## Finding the strain along [110] under uniaxial stress that gives TiCr2WC2 (P4mm) a chosen uniaxial stress

The question is at which strain along [110] under uniaxial stress the uniaxial stress of TiCr2WC2 (P4mm) reaches -4.066 GPa. A tolerance of 0.800 GPa is allowed. Calculations with PET-MAD-S 1.6 in UPET 0.3.1 answer it. We can run the calculation at -1.5, -0.75, +0.75 and +1.5 %, and at no other setting.

The search begins at +0.75 %. This gives 3.488 GPa.

The value so far is too high. We know that more stretching needs more tensile stress. The next setting is therefore -1.5 %. It gives -8.313 GPa.

A straight line through the last two runs reaches the target at about -0.69 %. The nearest available setting is -0.75 %. It gives -4.087 GPa.

This is within the tolerance. The search ends.